# Identifying a crystal with the required mean nearest-neighbour distance from among crystals that contain strontium

This memo sets out a search among 12 crystals that contain strontium for a mean nearest-neighbour distance of 3.63 Å within 0.06 Å, calculating one candidate at a time with PBEsol+U in VASP.

Each candidate's mean atomic mass is known in advance, as shown here.

```
candidate          structure  mean atomic mass (u)
BaSrTi2O6              Fm-3m                    42
SrSnO3                I4/mcm                    51
Sr2Ti2O5              P4/mmm                    39
SrCa                  P4/mmm                    64
BaSrMg4Sb4              P2/m                    81
SrTi3O6               P4/mmm                    33
SrMoO3      cubic perovskite                    46
SrY                     Cmmm                    88
Sr2ZrTiO6              Fm-3m                    41
SrMnO3              P6_3/mmc                    38
Sr2ZnTeO6              Fm-3m                    46
SrTiO3      cubic perovskite                    37
```

Among crystals that contain strontium, a higher mean atomic mass has generally gone with a larger mean nearest-neighbour distance in earlier results, and the search is steered accordingly. SrMoO3 was calculated first and gives 2.15 Å. Next comes SrY, chosen for its higher mean atomic mass of 88 u because the last result was too low, and it yields 3.63 Å. That identifies the crystal sought. The search is complete after two runs.